The aim was to find the biaxial strain in the (10-10) plane that brings the density of AlIn2N3 (P3m1) to 6.10 g/cm³, within 0.01 g/cm³. The calculations used SevenNet-0+D3(BJ) in SevenNet. Runs can be performed at -2, -1, 0, +1 and +2 %, and at no other setting.

The first run, at 0 %, gave 5.96 g/cm³. So far the result is too low. It is known that stretching a crystal usually lowers its density. The search therefore moves to −1 %. There the value is 6.03 g/cm³.

The last two runs define a straight line that meets the target at roughly −2.0 %. The nearest setting we could use was −2 %, and it gave 6.10 g/cm³. This lies within the tolerance of the target value. No further runs are needed.